Runs with HSE06@PBE in GPAW are used to find the biaxial strain in its plane at which Hf4Se3S5 (single layer) reaches a minimum direct gap of 1.840 eV. A deviation of up to 0.040 eV is accepted. All structures come from an earlier relaxation with PBEsol. Calculations can be done for -2.4, -1.2, 0, +1.2 and +2.4 % and for no other setting.

We start at 0 %. The result is 1.516 eV. The value is too low. With one point the direction is unclear. At +1.2 %, the second run gives 1.692 eV. A straight line through the last two runs reaches the target at about +2.2 %. The nearest available setting is +2.4 %. It gives 1.856 eV. The result lies within the tolerance. No further runs are needed.